# Adjusting the strain along [010] under uniaxial stress to set the mean nearest-neighbour distance of NbMnB4 (Pmmm)

We determine, through calculations with PBEsol in the unnamed plane-wave code, the strain along [010] under uniaxial stress at which the mean nearest-neighbour distance of NbMnB4 (Pmmm) equals 1.9227 Å within 0.0005 Å. Runs were possible at -3, -1.5, 0, +1.5 and +3 % and at no other settings, which limits the question to these points.

Starting at 0 %, the calculation returns 1.9210 Å.
The value so far was too low. Because stretching a crystal usually moves its atoms apart, the next run used +1.5 %, which gave 1.9237 Å.
The search ended without a match. The target of 1.9227 Å lies between the results for 0 % and +1.5 %, which are adjacent among the available settings, yet both miss it by more than the tolerance. The nearest result is 1.9237 Å, for +1.5 %, and linear interpolation places the target at about +0.9 %.